Using PBE in GPAW, we search for the share of Pb replaced by Ge at which the lattice parameter a of Pb4Te2SeS (Pmm2) lies within 0.0200 Å of 4.0255 Å. Runs are available only at 0, 25, 50, 75 and 100 %, and no intermediate settings may be used.

The first run, at 0 %, gives 4.4527 Å. The value from the first run, made at an extreme setting, is too high. Because no setting lies further out on that side, the search must turn toward the others, and the next run, with 50 %, gives 4.2147 Å. Drawing a straight line through the last two results, we expect the target near 90 %. We therefore run at 100 %, the closest setting available, and obtain 4.0267 Å. Since this is close enough to the target of 4.0255 Å, no further runs are needed.

To close the exercise, the table below summarizes each run in the sequence in which it was made.

```
share replaced (%),a (Å)
0,4.4527
50,4.2147
100,4.0267
```